At what pressure does the density of Al3Cu2Rh (Fmm2) reach 6.45 g/cm³, within 0.02 g/cm³? We answer this with calculations using PBEsol in GPAW. Only the following settings are available for runs: 0, 2.5, 5 and 10 GPa.

The first run, at 0 GPa, gives 6.21 g/cm³. At this stage the value is too low. Physics helps with the next step: pressure raises the density. We therefore choose 2.5 GPa, which gives 6.34 g/cm³.

A straight line through the last two runs reaches the target at about 4.6 GPa. The nearest available setting is 5 GPa, which gives 6.45 g/cm³. That is within the tolerance, and the search is complete.